For PtSn (NiAs type), the pressure giving an elastic constant C11 of 182.77 GPa within 2.00 GPa is located with PET-OMAD-S calculations in UPET. Runs exist for 0, 2, 4 and 6 GPa and for no other setting.

We start at 0 GPa, which gives 173.31 GPa. With the first run at an end of the range and its value too low, the remaining candidates all lie on one side. 2 GPa comes next and yields 183.64 GPa. The target of 182.77 GPa is thus met within tolerance, after two runs. By interpolation, the value would be exactly 182.77 GPa at about 1.83 GPa.